Selection of sheets that contain gallium by in-plane Young's modulus

Calculations with PBEsol in VASP 6.6.1 are used to search 9 sheets that contain gallium for an in-plane Young's modulus of 67.54 N/m, within 2.00 N/m. One candidate is calculated at a time.

For each candidate, the mean nearest-neighbour distance is already known from previous calculations and is listed below.

```
candidate,mean nearest-neighbour distance (Å)
GaClO,2.2788
Ga6Te3Se2S,2.4766
Al2GaIn3Se3S3,2.4788
Ga2TeS,2.4612
GaCl3,2.3663
GaAuTeSe,2.5170
Ga3P2N,1.9741
CrGaS2Br2,2.4303
GaInTeSe,2.6189
```

Among sheets that contain gallium, a larger mean nearest-neighbour distance has in earlier results mostly gone with a lower in-plane Young's modulus. The choice of candidates is guided accordingly.

For Al2GaIn3Se3S3, the first candidate, the calculated in-plane Young's modulus is 62.79 N/m. With the result too low, a candidate with a smaller mean nearest-neighbour distance is selected, namely CrGaS2Br2 at 2.4303 Å. It yields 76.39 N/m. Drawing a straight line through the two most recent results gives a mean nearest-neighbour distance of roughly 2.4619 Å. Among those left, Ga2TeS (2.4612 Å) is nearest and yields 66.15 N/m. This crystal matches the target of 67.54 N/m within the tolerance. The search ends after three runs.